## Control of the lattice parameter a of YSc2N3 (P-3m1) through the pressure

We sought the pressure at which the lattice parameter a of YSc2N3 (P-3m1) reaches 3.2240 Å, within 0.0030 Å. The lattice parameter a was calculated with PBE in VASP 6.6.1. Only 0, 3, 6 and 12 GPa are available as settings for the runs.

A first calculation at 0 GPa yields 3.2903 Å. The current result is too high. Because pressure usually shortens the lattice parameters, the search moved to 3 GPa, which gave 3.2726 Å.

A straight line through the last two runs points to about 11.2 GPa. The run at 12 GPa, the nearest setting, gives 3.2260 Å. The search stops here, since the result matches 3.2240 Å within the tolerance.

All runs described above are collected in the following table, in order.

```
pressure (GPa)   a (Å)
0               3.2903
3               3.2726
12              3.2260
```